Finding the biaxial strain in the (001) plane that gives In4N3Cl3 (Cm) a chosen volume per atom

We want to know at which biaxial strain in the (001) plane the volume per atom of In4N3Cl3 (Cm) reaches 20.36 Å³, within 0.02 Å³. We answer this with PET-MAD-S 1.6+D3(BJ) calculations in UPET. Runs are available at -1, -0.5, 0, +0.5 and +1 % and at no other settings.

A first calculation at 0 % returns 20.42 Å³. The value obtained so far is too high. Since stretching a crystal usually gives it more volume, the next run uses -1 %, which gives 20.27 Å³.

A straight line through the last two runs reaches the target at about -0.40 %. The nearest available setting is -0.5 %, which gives 20.35 Å³. The result is close enough to the target of 20.36 Å³, and no further runs are needed.

The following table gathers the runs described above, kept in the order in which they were done.

\begin{tabular}{lr}
\hline
strain (\%) & volume per atom (Å³) \\
\hline
0 & 20.42 \\
-1 & 20.27 \\
-0.5 & 20.35 \\
\hline
\end{tabular}